## Finding the right biaxial strain in the (0001) plane for a chosen maximum zone-centre phonon frequency without LO shift in ZnCO3 (R-3c)

Calculations with PBEsol, run in the unnamed code, are used to find the biaxial strain in the (0001) plane that brings the maximum zone-centre phonon frequency without LO shift of ZnCO3 (R-3c) to 1391 cm⁻¹, allowing 2 cm⁻¹ either way. Any answer has to come from a short list, since runs are available at -0.8, 0, +0.8 and +1.6 % and nowhere in between.

A first calculation at 0 % comes out at 1401 cm⁻¹.

The result lies above the target. To learn which way to move, we need a second point, so the next run is at +1.6 %. It comes out at 1386 cm⁻¹.

A straight line through the last two runs reaches the target at about +1.07 %. The nearest available setting is +0.8 %, which gives 1394 cm⁻¹.

Neither +0.8 % nor +1.6 % will do, although the target of 1391 cm⁻¹ sits between their results. These are neighbouring settings, so nothing in between is available. The best that can be offered is +0.8 %, at 1394 cm⁻¹, while a linear estimate places the ideal setting near +1.10 %.